Which of 9 crystals of space group Pm-3m that contain sulfur has a mean nearest-neighbour distance of 2.861 Å, within 0.020 Å? The mean nearest-neighbour distance is calculated with PET-OMat-S in UPET, one candidate at a time.

Known mean atomic masses of the candidates:

```
candidate,mean atomic mass (u)
Pb4Se3S,137.22
Ca3CS,32.86
Na8SeS3,29.92
Sn3PbS4,86.45
Sc3MnS4,39.76
Al4Te3S,65.35
Mg4SO3,22.16
Sn4TeS3,87.33
Sc4Se3S,56.10
```

In earlier results for crystals of space group Pm-3m that contain sulfur, those with a higher mean atomic mass mostly have a larger mean nearest-neighbour distance. The choice of candidate follows this trend. For Pb4Se3S, the first candidate, the mean nearest-neighbour distance comes out as 3.083 Å. Above the target. Next is Sn4TeS3, whose mean atomic mass is lower at 87.33 u, giving 3.007 Å. The value exceeds the target, which points to a lower mean atomic mass. Al4Te3S, with 65.35 u, gives 2.870 Å. With this result, the crystal sought is found after three runs.